Runs with HSE06@PBE in GPAW were used to locate the thickness of a film with (110) faces at which the band gap of BP (zinc blende) equals 1.37 eV to within 0.02 eV. The crystal structures were relaxed with PBEsol beforehand, and these calculations use those geometries. Runs are restricted to the following settings: 6.4, 8, 9.6 and 11.2 Å.

The first run is at 6.4 Å and gives 1.46 eV. The first result, taken at the outermost setting, exceeded the target. The search can only move one way from there, so 8 Å followed, giving 1.37 eV. That meets the target within the tolerance, and the search ends there.